### A crystal with a chosen transverse speed of sound from among crystals of space group C2 that contain oxygen

The question here is which of 12 crystals of space group C2 that contain oxygen has a transverse speed of sound of 3.576 km/s, within 0.080 km/s. The transverse speed of sound is calculated with MACE-MPA-0 in MACE, for one candidate at a time. As a starting point, the following table lists the mean nearest-neighbour distance for each candidate, as known from earlier calculations.

```
candidate    mean nearest-neighbour distance (Å)
Zr6NbGeO16                                  1.99
SrAg4PbO4                                   2.15
MgZn2CdO4                                   2.01
Na8TiSn3O12                                 2.16
LaScSi2O7                                   1.75
ScInSi2O7                                   1.73
Zr2Hf3SnO2                                  2.25
Li4ZrTiO6                                   2.03
ScInGe2O7                                   1.83
ScAlSi2O7                                   1.71
La3Y3Ta2O14                                 2.13
ScGaSi2O7                                   1.71
```

Earlier results for crystals of space group C2 that contain oxygen show that those with a larger mean nearest-neighbour distance mostly have a lower transverse speed of sound. This guides the choice among the candidates.

1. A first calculation, for ScAlSi2O7, gives 4.676 km/s.
2. Since the result exceeds the target, we turn to a larger mean nearest-neighbour distance and take Zr6NbGeO16, with 1.99 Å, which gives 2.395 km/s.
3. A straight line through the last two results puts the target at a mean nearest-neighbour distance of about 1.85 Å. Of the candidates left, ScInGe2O7 comes nearest, with 1.83 Å, and it gives 3.237 km/s.
4. The last two results, read as a straight line, place the target at a mean nearest-neighbour distance of about 1.77 Å. This points to LaScSi2O7, the nearest of the remaining candidates at 1.75 Å, which gives 3.743 km/s.

The search ends after four runs without a crystal that meets the requirement. Both the values obtained and the guiding rule indicate that a mean nearest-neighbour distance between 1.75 Å and 1.83 Å would be needed, yet no untried candidate has a mean nearest-neighbour distance in that range. Of the crystals examined, LaScSi2O7 came nearest, with 3.743 km/s.